Searching crystals of three elements for a chosen effective electron mass

The task is to find, among 12 crystals of three elements, one with an effective electron mass of 0.38 mₑ, give or take 0.02 mₑ. Each candidate is calculated in turn with PBEsol in GPAW 26.7.0. For each candidate, the band gap comes from earlier calculations. They are listed below.

| candidate | structure | band gap (eV) |
|---|---|---|
| Cu5AuI6 | P3m1 | 0.77 |
| RbGaH4 | I-4m2 | 3.66 |
| Li3ICl2 | I4/mmm | 4.44 |
| TaAlO4 | Cmmm | 1.84 |
| Li6ZnS4 | P6_3mc | 2.89 |
| MgZnSe2 | Pmn2_1 | 1.82 |
| K4Au6S5 | P31m | 2.00 |
| Mg5Te4Se | I-4 | 2.30 |
| Cd4TeS3 | Cm | 0.36 |
| Ag5Br2Cl3 | Immm | 0.57 |
| Al2BP3 | I-4m2 | 0.72 |
| Al2In3As5 | Imm2 | 0.33 |

In earlier results for crystals of three elements, those with a larger band gap mostly had a larger effective electron mass. This rule shapes which candidate comes next. We start with Ag5Br2Cl3. The calculation gives 0.22 mₑ. The result is too low. The next pick is MgZnSe2, with a larger band gap of 1.82 eV. It returns 0.14 mₑ. The result for MgZnSe2 moved away from the target, against the rule of thumb. So the band gap is not all that counts. The search goes on. To bring the value up, a crystal with a larger band gap is needed. Li6ZnS4, with a band gap of 2.89 eV, gives 0.35 mₑ. This is below the target. A candidate with a larger band gap should help, and RbGaH4 has one, at 3.66 eV. Its result is 0.38 mₑ. The result for RbGaH4 is 0.38 mₑ, which meets the target of 0.38 mₑ. The search needed four runs.